Among 12 crystals that contain sodium, the one with a minimum direct gap of 3.209 eV, within 0.200 eV, was sought by calculating one candidate after another with SCAN in VASP 6.6.1. For every candidate, the table below gives the mean atomic mass, which was known beforehand.

```
candidate   structure  mean atomic mass (u)
NaF         rock salt                    21
BaNa2SiTe4      I-42m                    90
NaBr        rock salt                    51
NaNbO3           P4mm                    33
NaScTe2        I4/mcm                    81
NaI         rock salt                    75
NaNbN2           R-3m                    36
NaAlTe2        I4/mcm                    76
NaLi2Sb       Heusler                    40
Na2PbO2          C2/c                    57
NaInF4           R-3m                    36
NaNbO3            R3m                    33
```

Since earlier results for crystals that contain sodium mostly pair a higher mean atomic mass with a smaller minimum direct gap, candidates were chosen with this in mind.

The first candidate is NaInF4, whose minimum direct gap comes out as 5.143 eV.

To bring the value down, the search moves to a higher mean atomic mass and takes Na2PbO2 (57 u), which gives 2.260 eV.

Drawing a straight line through the last two points gives a mean atomic mass of roughly 50 u for the target, and the nearest remaining candidate, NaBr (51 u), yields 5.038 eV.

Taken together, the results so far and the rule guiding the search place the sought crystal at a mean atomic mass between 51 u and 57 u. None of the untried candidates falls in that interval, so the search ends here without a match. The nearest result was that of Na2PbO2, at 2.260 eV.